From a set of 15 films that contain silicon, a crystal with a work function of 3.61 eV, allowing a deviation of 0.06 eV, is to be found. Each candidate is calculated individually in the unnamed code at the r2SCAN level.

Below, each candidate is listed with its mean nearest-neighbour distance from earlier calculations.

| candidate | crystal structure | film | mean nearest-neighbour distance (Å) |
|---|---|---|---|
| Zr3RuW2Si2C(010) | – | 12 Å, C at the surface | 2.40 |
| YNi2Si2(100) | I4/mmm | 3.9 Å | 2.34 |
| Ta2Nb3Si5C10(11-20) | – | 8 Å, Ta at the surface | 1.90 |
| CoNiSi2(100) | P2_1 | 13.2 Å | 2.26 |
| NiPtSi2(010) | Pmn2_1 | 5.4 Å | 2.31 |
| BaPt4Si4(001) | I4/m | 9.2 Å | 2.48 |
| RuSi(110) | CsCl type | 10.2 Å | 2.47 |
| Ti3Ta2Si10(001) | – | 11 Å, Ta at the surface | 2.54 |
| CoNi2Si6(100) | Immm | 7.6 Å | 2.30 |
| La2Co2SiSn(100) | – | 8 Å, Sn at the surface | 2.49 |
| W2SiC(11-20) | P-6m2 | 10.4 Å | 2.22 |
| NiPtSiGe(010) | P2_1/m | 3.5 Å | 2.27 |
| Si2GeSnC2(100) | I-4m2 | 5.2 Å | 2.01 |
| ZrSi2(110) | Fddd | 8.8 Å | 2.54 |
| SrSi2(001) | P4_132 | 8.2 Å | 2.60 |

The choice of candidates is guided by earlier results for films that contain silicon, in which a larger mean nearest-neighbour distance mostly goes with a smaller work function.

The calculation of BaPt4Si4(001) is carried out first and gives 4.03 eV.

A larger mean nearest-neighbour distance is sought in the next candidate because the last result lies above the target. This leads to SrSi2(001), with 2.60 Å, which gives 3.58 eV.

The target is thereby met within the tolerance, and this crystal is taken as the one looked for.